Here we search among 14 crystals of space group Pbam for one with a volume per atom of 24.2 Å³, within 0.6 Å³. Each candidate is calculated in turn with PBE+U in VASP 6.6.1. The mean atomic mass needs no new calculation. The values for all candidates are these:

| candidate | mean atomic mass (u) |
|---|---|
| Cr2Al4O9 | 23.73 |
| Eu2InTl2 | 165.50 |
| V2In2Bi2O9 | 59.57 |
| GdIrC4 | 66.25 |
| CsMnOF3 | 43.47 |
| Ga2Ni2Bi2O9 | 54.59 |
| Eu5Sn2P6 | 91.00 |
| CrCd2O4 | 48.69 |
| Eu2Sc2Ni7Ge2 | 73.07 |
| GdOsB4 | 65.12 |
| Gd5In4Co2 | 123.95 |
| Mn2Rh2Bi2O9 | 58.51 |
| V2In4O9 | 47.01 |
| Na2NiF4 | 25.81 |

For crystals of space group Pbam, earlier results suggest that the volume per atom is mostly larger where the mean atomic mass is higher. We let this guide the search.

1. Eu2Sc2Ni7Ge2 goes first, with a volume per atom of 16.3 Å³.
2. Too low, so we move to a higher mean atomic mass and try Gd5In4Co2 (123.95 u). Its result is 24.2 Å³.

This crystal meets the target of 24.2 Å³ within the tolerance, which ends the search after two runs.